The question is at which strain along [010] under uniaxial stress the minimum direct gap of Si4SnC5 (Cm) reaches 1.99 eV, within 0.01 eV. Calculations with GFN1-xTB in tblite answer it. Before these calculations, all structures were relaxed with PBEsol. The permitted settings are -1, -0.5, 0, +0.5 and +1 %. Runs at other settings are not possible.

Starting at 0 % gives a value of 2.05 eV.

The target is lower. With one run only, the way to go is unclear. The next run is at +1 %. It gives 2.10 eV.

A straight line through the last two runs reaches the target at about -1.20 %. The nearest available setting is -1 %. It gives 1.99 eV.

The result matches the target of 1.99 eV within the tolerance. The search stops after three runs.